This search finds the share of Ga replaced by Gd that brings the net spin moment per atom of Ga2O3 (C2/m) to 2.9 μB, with a tolerance of 0.1 μB. All runs were done with r2SCAN in the unnamed code. Only the settings 25, 50, 75 and 100 % can be used here, so any value in between has to be judged from these runs.

A first calculation at 75 % returns 2.1 μB. Too low. One run is not enough to know which way to go, so the next run is at 100 %. It gives 2.8 μB. That result is close enough to the target, and the search ends.